The aim is to find the strain along [100] under uniaxial stress that gives Y2TaNbO8 (C2) a minimum direct gap of 3.871 eV, within 0.006 eV. This is worked out with a series of calculations using PBE in CP2K. These calculations start from structures that had already been relaxed with another method, PBEsol. The possible settings are -2.4, -1.2, 0, +1.2 and +2.4 %. Runs at other values are not an option.

The search opens at -2.4 %, with a result of 3.785 eV. The opening run sat at one end of the range of settings, and its value was too low. With only one direction left to explore, we move to -1.2 %, which produces 3.820 eV. Drawing a straight line through the last two results puts the target near +0.5 %. We take 0 %, the closest setting on offer, and get 3.848 eV. The last two runs, joined by a straight line, reach the target at roughly +1.0 %. So the next run is at +1.2 %, the nearest setting available, giving 3.874 eV. This is close enough to the target of 3.871 eV, and the search stops.